For CaZnFe4O8 (R3m), the question is which strain along [1-100] under uniaxial stress gives a mean nearest-neighbour distance of 1.9535 Å within 0.0005 Å. Each run is a rigid-ion Morse calculation in LAMMPS. Calculations are available only at -4.5, -3, -1.5 and 0 %.

Starting at −4.5 %, the run gives 1.9478 Å.

So far the value is too low. It is known that stretching a crystal usually moves its atoms apart. Accordingly −1.5 % is tried next and yields 1.9533 Å. The result lies within the tolerance, and the search stops here.